Which of 15 crystals that contain carbon comes to a maximum zone-centre phonon frequency without LO shift of 868.8 cm⁻¹, within 30.0 cm⁻¹? Calculations with PET-MAD-S 1.6 in UPET, made one candidate at a time, answer this. The search draws on the known mean atomic mass of each candidate, given in this table.

```
candidate          mean atomic mass (u)
GeSn4C (Imm2)                        93
Si4Ge2SnC3 (R3m)                     41
NbSi4C5 (R3m)                        27
TiWCO (R3m)                          65
GeSn3C6 (Cm)                         50
Si7Ge3C4 (R3m)                       33
Li2BC2 (I4/mmm)                      10
Ti4Mo2CN (P-3m1)                     51
LiBC5 (Amm2)                         11
TiTa2NbC4 (C2/m)                     69
Na2Mg2CS (P4mm)                      23
Nb2AlC (P6_3/mmc)                    56
TaW2CN2 (P-6m2)                      98
Hf2Ta3C5 (C2/m)                      96
TaNb2C3 (I4/mmm)                     67
```

Among crystals that contain carbon, a higher mean atomic mass has mostly gone with a lower maximum zone-centre phonon frequency without LO shift in earlier results. This guided the choice of candidates.

I began with TiTa2NbC4, which gave 669.7 cm⁻¹. The value was too low. Ti4Mo2CN has a lower mean atomic mass (51 u) and gave 625.6 cm⁻¹. The result for Ti4Mo2CN moved away from the target, against the rule of thumb, so the mean atomic mass is not all that counts. To bring the value up, I chose NbSi4C5, whose mean atomic mass is lower at 27 u. Its result was 861.3 cm⁻¹. This crystal is the one that was sought, and the search ended after three runs.